We used VASP with PBEsol to work out which share of Zr replaced by Ti gave Zr3HfO8 (Amm2) a lattice parameter b of 6.2207 Å, allowing 0.0500 Å either way. Only the settings 0, 33.3, 66.7 and 100 % are admissible for the calculations.

At 0 %, the starting point, the calculation gave 7.1548 Å. That first run, at the outermost setting, gave a value that was too high. Nothing lay past it, so we went the other way to 66.7 %, and the result was 6.9467 Å. The direction was right but the step was too short. The next run, further on at 100 %, gave 6.2478 Å. That fell inside the tolerance, and we were done after three runs.

The runs we described are gathered here in the order in which we carried them out.

| share replaced (%) | b (Å) |
|---|---|
| 0 | 7.1548 |
| 66.7 | 6.9467 |
| 100 | 6.2478 |